For InP (zinc blende), we seek the thickness of a film with (110) faces that brings the electron affinity to 3.81 eV, allowing a deviation of 0.03 eV. The values come from CP2K 2026.2 calculations with PBEsol. Calculations are available at 4.2, 8.4, 12.6 and 16.9 Å and at no other settings.

We begin at 16.9 Å, where the calculation yields 4.38 eV. The first run was placed at one end of the range of settings, and its result came out too high. Only settings on one side are left to try, so the search moves to 12.6 Å, which gives 4.28 eV.

That step was in the right direction, though too short. Going on to 8.4 Å gives 4.11 eV. Moving the same way as before, but further, the next run at 4.2 Å gives 3.83 eV. This lies within the tolerance of the target, and the search ends after four runs.

Gathered here, in the order of their execution, are all the runs described in this section.

| thickness (Å) | electron affinity (eV) |
|---|---|
| 16.9 | 4.38 |
| 12.6 | 4.28 |
| 8.4 | 4.11 |
| 4.2 | 3.83 |